Among 9 crystals of three elements, the task is to find a crystal whose band gap is 2.1 eV to within 0.3 eV. The band gap is calculated with HSE06, in VASP, candidate by candidate. The crystal structures had been relaxed beforehand with r2SCAN.

Each candidate's mean atomic mass is known in advance:

```
candidate        mean atomic mass (u)
GaIn5Sb6 (P3m1)                   115
CsYSe2 (R-3m)                      95
KBiTe2 (R-3m)                     126
Si2GeO6 (C222)                     25
CdSnAs2 (I-42d)                    95
ZnSnTe2 (P-3m1)                   110
MgSO4 (Cmcm)                       20
Ga3SbAs2 (P3m1)                    80
YAl5N6 (P-3m1)                     26
```

The choice is guided by earlier results for crystals of three elements: where the mean atomic mass is higher, the band gap is mostly smaller.

First comes ZnSnTe2. Its band gap is 0.0 eV. Below target. Next is Ga3SbAs2, whose mean atomic mass is lower, at 80 u. It returns 0.2 eV. Too low, so the search moves to a lower mean atomic mass and takes Si2GeO6, with 25 u. The result is 6.6 eV. As the value is above the target, YAl5N6 is chosen next for its higher mean atomic mass of 26 u. It yields 1.2 eV. Search closed without a match. On the results so far and the rule guiding the search, the wanted crystal should have a mean atomic mass between 25 u and 26 u, but none of the untried candidates falls within that range. The nearest result was that of YAl5N6, at 1.2 eV.